The biaxial strain in the (100) plane is sought at which the effective electron mass of ZrHfO4 (Pc) comes to 1.63 mₑ, within 0.03 mₑ. The effective electron mass is calculated with PBEsol in SIESTA. Given: calculations can be carried out at -2, -1, 0, +1 and +2 % and at no intermediate or further setting.

Starting at 0 %: 1.37 mₑ. The value is too low. One run does not give the direction, so a second run follows at +1 %: 1.28 mₑ. The linear estimate is about -2.9 %, and the nearest setting available is -2 %. It gives 1.74 mₑ. By a straight line through the last two points, the target lies at about -1.3 %. Next run at -1 %, the nearest possible setting, gives 1.64 mₑ. This is close enough to the target, and the search ends here after four runs.